**Maximum zone-centre phonon frequency without LO shift across a set of crystals of three elements**

The aim is to find, among 16 crystals of three elements, one with a maximum zone-centre phonon frequency without LO shift of 448.5 cm⁻¹ within 20.0 cm⁻¹. Candidates are calculated one after the other with PET-MAD-S 1.6 in UPET. Values of the volume per atom for all candidates were available from earlier calculations and are collected below.

```
candidate     structure  volume per atom (Å³)
Ag3SCl               R3                 21.90
Ta5NbN3              Cm                 13.37
Al3SbAs2           Imm2                 24.99
WMoO4           P-42_1m                 11.13
Mo2SiP            P-6m2                 14.58
Cd2SbI           P4/mmm                 29.06
Hg5Se2S3            R3m                 27.56
KLaCd4            F-43m                 26.56
TiIrSi2          P2_1/m                 14.13
WMoO4            P2_1/c                 10.98
CaZn2Si2           Imm2                 17.86
HgPbS2             R-3m                 23.82
HfPtSi2          Pmc2_1                 16.29
HfPtGe     half-Heusler                 19.12
InPd2Sb           P-6m2                 20.25
MgAuAs           P6_3mc                 19.39
```

Among crystals of three elements, a larger volume per atom has mostly gone with a lower maximum zone-centre phonon frequency without LO shift in earlier results, and the search uses this as a guide. A first calculation for KLaCd4 gives 149.5 cm⁻¹. This lies below the target. With its smaller volume per atom of 17.86 Å³, CaZn2Si2 is calculated next and gives 355.6 cm⁻¹. A straight line through the last two results puts the target at a volume per atom of about 13.94 Å³. Of the remaining candidates, TiIrSi2 comes nearest (14.13 Å³) and gives 446.3 cm⁻¹. With a result inside the tolerance, this is the crystal sought, found after three runs.